**The minimum optical phonon frequency of crystals of space group P3m1 and a search for a set value**

Goal: a minimum optical phonon frequency of 53.0 cm⁻¹, within 6.0 cm⁻¹, among 10 crystals of space group P3m1. Candidates are calculated singly with PET-OMat-S in UPET.

Table: bulk modulus for each candidate, taken from earlier calculations.

```
candidate   bulk modulus (GPa)
CrMoCN                     302
MgZn5Se2S4                  61
TiCrN                      193
MgZn3Se4                    52
NiPtRu2                    249
MgHgTeSe                    37
NbSnPbC                     59
CuAg2Ru                    139
RuW3N4                     265
WSiN2                      278
```

Earlier results for crystals of space group P3m1 show that those with a higher bulk modulus mostly have a higher minimum optical phonon frequency. This guides the choice of the next candidate.

The calculation for MgHgTeSe, the first candidate, gives 33.0 cm⁻¹.

The value falls short of the target. A crystal with a higher bulk modulus is next, MgZn5Se2S4 with 61 GPa, and it gives 32.7 cm⁻¹.

The step to MgZn5Se2S4 went the wrong way, contrary to the rule of thumb. The bulk modulus is only part of the picture. Since the result lies below the target, a crystal with a higher bulk modulus is taken next: TiCrN, at 193 GPa, which gives 192.8 cm⁻¹.

This is too high, so the next candidate has a lower bulk modulus: CuAg2Ru, at 139 GPa. It gives 51.4 cm⁻¹.

The match is within the tolerance, so the search over crystals is complete.